We sought the biaxial strain in its plane at which the maximum zone-centre phonon frequency without LO shift of SnS2 (single layer) reaches 332 cm⁻¹, within 2 cm⁻¹, using PBEsol calculations in Quantum ESPRESSO. Runs are available at 0, +1.5, +3 and +4.5 % and at no other settings.

A calculation at 0 % gives a value of 354 cm⁻¹. Since the first run was made at an extreme setting and the value obtained was too high, the remaining settings all lie on one side. Of these, +1.5 % is the next, and it gives 344 cm⁻¹.

A straight line through the last two runs reaches the target at about +3.3 %. The nearest available setting is +3 %, which gives 333 cm⁻¹. This meets the target within the tolerance, and the search is therefore complete.

All runs described above are summarised below, in the order in which they were performed.

| strain (%) | max. phonon at Γ, no LO shift (cm⁻¹) |
|---|---|
| 0 | 354 |
| 1.5 | 344 |
| 3 | 333 |